# Screening films that contain calcium for a wanted value of the minimum direct gap

Which of 11 films that contain calcium has a minimum direct gap of 1.95 eV, within 0.20 eV? The minimum direct gap is calculated for one candidate at a time with PBE in Quantum ESPRESSO. The mean nearest-neighbour distance of each candidate is known from earlier calculations and is listed in the table below.

| candidate | crystal structure | film | mean nearest-neighbour distance (Å) |
|---|---|---|---|
| CaCdF4(101) | P4/mmm | 9.5 Å | 2.3556 |
| CaTi2O5(010) | Pmmn | 17.6 Å | 1.8834 |
| Ca4ZnO5(110) | I4/m | 10.6 Å | 2.2119 |
| CaSeO3(110) | Pnma | 5.2 Å | 1.8245 |
| CaMg2BiAs(11-20) | – | 10 Å, As at the surface | 2.7834 |
| CaCd2As2(11-20) | P-3m1 | 6.7 Å | 2.7686 |
| BaCaZr2O6(100) | Imm2 | 8.9 Å | 2.1180 |
| Sr3Ca2O5(001) | – | 13 Å, Ca at the surface | 2.4282 |
| CaCuP(11-20) | P6_3/mmc | 6.1 Å | 2.4655 |
| CaO(110) | rock salt | 8.6 Å | 2.3115 |
| BaCa2F6(010) | Immm | 8.7 Å | 2.4185 |

Among films that contain calcium, a larger mean nearest-neighbour distance has mostly gone together with a smaller minimum direct gap in earlier results. The search uses this as a guide.

The first candidate is CaMg2BiAs(11-20), with a minimum direct gap of 0.65 eV.

Since the value is too low, the next crystal should have a smaller mean nearest-neighbour distance. The choice is CaCuP(11-20), at 2.4655 Å, and it yields 0.50 eV.

With CaCuP(11-20) the value moved away from the target, contrary to the rule of thumb. The mean nearest-neighbour distance evidently does not decide everything, and the search goes on. Because the last result falls short of the target, Ca4ZnO5(110) is taken next for its smaller mean nearest-neighbour distance of 2.2119 Å. Its result is 2.23 eV.

The straight line through the two latest results reaches the target at a mean nearest-neighbour distance near 2.2529 Å, so CaO(110), at 2.3115 Å the nearest remaining choice, is calculated next. It gives 1.98 eV.

This value satisfies the tolerance, and the search among the crystals stops with this one.